Selecting from crystals that contain tantalum on the basis of volume per atom

Here 13 crystals that contain tantalum are searched for a volume per atom of 11.18 Å³, within 0.30 Å³, with one candidate at a time calculated by PBE in Quantum ESPRESSO 7.5.

Already known for each candidate is the mean atomic mass, given in the following table.

| candidate | structure | mean atomic mass (u) |
|---|---|---|
| TaVC2 | P-6m2 | 64.0 |
| TaVSe5 | Pmm2 | 89.5 |
| Ta4BrN | P4mm | 136.3 |
| TaSbO5 | I4mm | 54.7 |
| Ba2TaSnO6 | P4/mmm | 67.0 |
| ZrTaCN | P3m1 | 74.5 |
| NaTaO3 | P4/mbm | 50.4 |
| TaSi5C6 | P3m1 | 32.8 |
| Li2MgTa2O7 | I4/mmm | 42.7 |
| Ti3Ta5C4 | P3m1 | 91.4 |
| TiTaNi4 | F-43m | 77.3 |
| ZrTaN2 | P-6 | 75.0 |
| TaFePb2O6 | Fm-3m | 74.7 |

The choice is guided by earlier results for crystals that contain tantalum: in these, a higher mean atomic mass mostly comes with a larger volume per atom. To begin with, ZrTaCN is calculated and yields 11.67 Å³. Since the result is too high, the next candidate has a lower mean atomic mass. This is Ba2TaSnO6, at 67.0 u, and it gives 15.08 Å³. With Ba2TaSnO6, the result moved further from the target, against the guide, so the mean atomic mass alone does not settle the matter. The search goes on. Next, because the value is too high, comes NaTaO3, whose mean atomic mass of 50.4 u is lower. Its result is 12.27 Å³. A straight line through the last two results puts the target at a mean atomic mass of about 44.0 u. Of those left, Li2MgTa2O7 comes nearest (42.7 u), and it gives 11.86 Å³. With the result above the target, TaSi5C6 is chosen for its lower mean atomic mass of 32.8 u. It gives 11.14 Å³. Since this is within the tolerance of the target value, this crystal is the one that was looked for, found after five runs.